**Selection from crystals of space group C2/m by shear modulus**

To find which of 11 crystals of space group C2/m reaches a shear modulus of 126.58 GPa within 4.00 GPa, the shear modulus is calculated for one candidate after another with PET-OMAD-S in UPET.

Earlier calculations give the formation energy of each candidate:

```
candidate	formation energy (eV/atom)
Hf3Ta2N5	-1.6065
MgSnC2N4	-0.2399
YAlInN3	-0.8326
YInN2	-0.8473
AgAu6	-0.0189
Hf8C3N3	-1.3021
BaGe2Pb	-0.2982
AlGa2Cu3S6	-0.4997
TiSn3Te2Se2S4	-0.5110
GaInS3	-0.6267
Ca2MgC3N6	-0.8596
```

The choice follows a trend seen in earlier results for crystals of space group C2/m: where the formation energy is higher, the shear modulus is mostly lower.

1. For Ca2MgC3N6, the first candidate, the shear modulus comes out as 22.64 GPa.
2. Since the value is below the target, a candidate with a lower formation energy follows: Hf3Ta2N5, at −1.6065 eV/atom. Result: 127.12 GPa.

This is the crystal that was looked for, after two runs.